Screening crystals of space group P-6m2 for a given formation energy

Using r2SCAN in VASP, we calculate the formation energy of 13 crystals of space group P-6m2 one by one until a value of -0.85 eV/atom, within 0.07 eV/atom, is found. The mean nearest-neighbour distance of each candidate is known from earlier calculations and is listed below.

```
candidate   mean nearest-neighbour distance (Å)
RbZnCO3F                                   1.73
Ca2Cu2AsP                                  2.60
La2SnS2N2                                  2.51
Ag3Pd                                      2.84
AlCu7                                      2.55
Ti4AlSiC2                                  2.28
Sc2AlGaO6                                  1.94
Cd3BiAs2P                                  2.63
Ti2TaSiC2                                  2.23
CrMoP2                                     2.37
Ru3Si2                                     2.42
MgMn6Ge5Sn                                 2.58
HfV5N6                                     2.07
```

Among crystals of space group P-6m2, a larger mean nearest-neighbour distance mostly goes with a higher formation energy, according to earlier results. The search uses this trend.

The first candidate is Ru3Si2, with a calculated formation energy of -0.12 eV/atom. To lower the result, we select Ti2TaSiC2, with a smaller mean nearest-neighbour distance of 2.23 Å. Its value is -0.86 eV/atom. This crystal is therefore the one sought, found after two runs.